Out of 9 crystals with the zinc-blende structure, which one has a band gap of 0.518 eV (within 0.060 eV)? To find out, we calculated the band gap for the candidates one after the other, using revPBE in Elk 10.4.9. Before these calculations, the crystal structures had been relaxed with PBE. Here is the mean atomic mass of each candidate, which is known before the search starts.

```
candidate  mean atomic mass (u)
SiC                       20.05
SiGe                      50.36
InN                       64.41
InP                       72.90
InSb                     118.29
GaP                       50.35
InAs                      94.87
ZrC                       51.62
GaN                       41.87
```

Among crystals with the zinc-blende structure, earlier results show that a smaller band gap is mostly found where the mean atomic mass is higher. This guided our choice.

For SiC, our first candidate, we get a band gap of 1.379 eV.

This is higher than we want, so we went to ZrC, whose mean atomic mass of 51.62 u is higher. We get 0.511 eV.

This matches 0.518 eV within the tolerance, so the search is over.